### Biaxial strain in the (001) plane as a route to a target maximum zone-centre phonon frequency without LO shift in BaTiO3 (P4mm)

The biaxial strain in the (001) plane is varied until the maximum zone-centre phonon frequency without LO shift of BaTiO3 (P4mm) comes to 551.7 cm⁻¹, within 3.0 cm⁻¹. The runs use PET-OMAD-S in UPET. A run can be set up at -1.5, -0.75, 0, +0.75 and +1.5 %, but not at any other setting.

Starting at 0 %, the calculation gives 519.5 cm⁻¹.

This is below the target, and one run cannot tell which way to move. A second run at +0.75 % gives 506.7 cm⁻¹.

By a linear estimate from the last two runs, the target lies at about -1.89 %. The next run uses the nearest setting, -1.5 %, and gives 553.7 cm⁻¹.

This is within the tolerance. The search is complete.